Biaxial strain in the (001) plane as a control of the mean nearest-neighbour distance in CoPdSi4 (P4/mmm)

Using PET-OMAD-S in UPET 0.3.1, we search for the biaxial strain in the (001) plane at which CoPdSi4 (P4/mmm) has a mean nearest-neighbour distance of 2.3445 Å, to within 0.0008 Å. Calculations are available only at 0, +0.75, +1.5 and +2.25 %.

The first run, at +0.75 %, gives 2.3389 Å. It is known that stretching a crystal usually moves its atoms apart. As the result was too low, the search moved to +1.5 % and obtained 2.3446 Å. The target of 2.3445 Å is thus met within the tolerance, and the search stops here. By interpolating between the runs, we estimate that exactly 2.3445 Å corresponds to about +1.487 %.